Finding the strain along [001] under uniaxial stress at which Ni2PtIrSi4 (Pm) reaches a target uniaxial stress

I looked for the strain along [001] under uniaxial stress that brings the uniaxial stress of Ni2PtIrSi4 (Pm) to 0.99 GPa, within 0.20 GPa, using r2SCAN in VASP and trying one setting after another. The settings open to us are -1, -0.5, +0.5 and +1 %, and no other values can be run.

The first setting was +1 %, with a result of 2.06 GPa. Since the value was too high and more stretching needs more tensile stress, the sensible next step was +0.5 %. It gave 1.04 GPa. Since this lies within the tolerance, the search was complete after two runs.